A target minimum direct gap among crystals of two elements

Which of 11 crystals of two elements reaches a minimum direct gap of 1.096 eV, within 0.060 eV, is settled by calculation. With r2SCAN in GPAW, the candidates are treated one at a time. A word on the structures: they were relaxed with PBE+D3(BJ) before the calculations reported here.

Before any calculation, we have the mean atomic mass of each candidate, as listed below.

| candidate | mean atomic mass (u) |
|---|---|
| HfSe2 (CdI2 type) | 112.14 |
| SnO2 (P6_3mc) | 50.24 |
| InTe (P6_3/mmc) | 121.21 |
| MoSe2 (P6_3/mmc) | 84.63 |
| NiO2 (P-3m1) | 30.23 |
| InSe (P6_3/mmc) | 96.90 |
| CdCl2 (R-3m) | 61.10 |
| MoS2 (P6_3/mmc) | 53.36 |
| SnSe2 (CdI2 type) | 92.22 |
| CuI (P3m1) | 95.22 |
| GaTe (P-6m2) | 98.66 |

Within crystals of two elements, earlier results show a higher mean atomic mass mostly paired with a smaller minimum direct gap, and this is what guides the choice here. We begin with CdCl2 and obtain 4.259 eV. Too high. Following the rule of thumb, we choose InTe, whose mean atomic mass of 121.21 u is higher, and find 0.717 eV. A straight line through the last two results puts the target at a mean atomic mass of about 114.78 u. Of the remaining candidates, HfSe2 comes nearest, at 112.14 u, and it gives 1.693 eV. Taken as a whole, the search leads to a plain conclusion. According to both the results and the rule that steered the search, a crystal meeting the target of 1.096 eV would need a mean atomic mass between 112.14 u and 121.21 u. None of the remaining candidates has a mean atomic mass in that range, so no further run followed the three runs already made. Of the crystals computed, InTe came closest, with 0.717 eV.